The goal is a substitution energy of 2.89 eV, with a tolerance of 0.10 eV, among 10 antimony-doped crystals. We work through them one by one with SevenNet-0+D3(BJ) calculations in SevenNet. Each candidate's change in volume per atom is already known from earlier calculations, and the table shows them.

| candidate | crystal structure | defect | change in volume (%) |
|---|---|---|---|
| BaCd2TeC | P3m1 | Sb-doped, cell of 30 atoms | -0.1 |
| SiS2 | P2_1/c | Sb-doped, cell of 36 atoms | 1.7 |
| Te | C2 | Sb-doped, +1.5% biaxial strain in the (11-20) plane, cell of 24 atoms | 0.4 |
| TiSnSe4 | P3m1 | Sb-doped, cell of 24 atoms | -0.4 |
| SiSn | zinc blende | Sb-doped, cell of 32 atoms | 0.1 |
| Ga2TeSe | P-6m2 | Sb-doped, cell of 32 atoms | 0.1 |
| ZrHf2Se3S3 | P3m1 | Sb-doped, cell of 36 atoms | 3.6 |
| Ga4TeSeS2 | P3m1 | Sb-doped, cell of 32 atoms | -0.9 |
| Mg2Si2AsP3 | C2 | Sb-doped, cell of 32 atoms | 2.0 |
| Sc2Si2O7 | C2/m | Sb-doped, cell of 33 atoms | 2.6 |

Earlier results for antimony-doped crystals show that those with a larger change in volume per atom mostly have a higher substitution energy. That gives us a way to choose the next candidate.

Let's begin with Sb-doped Ga2TeSe. Its substitution energy is 0.77 eV. Since that's too low, we look for a larger change in volume per atom. For Sb-doped SiS2 the change in volume per atom is 1.7 %, and the result is 1.87 eV. Using a straight line through the two latest results, we'd want a change in volume per atom of about 3.2 %. Among those left, Sb-doped ZrHf2Se3S3 is nearest at 3.6 %, and its result is 2.84 eV. This result falls within the tolerance, which makes this crystal the one being looked for.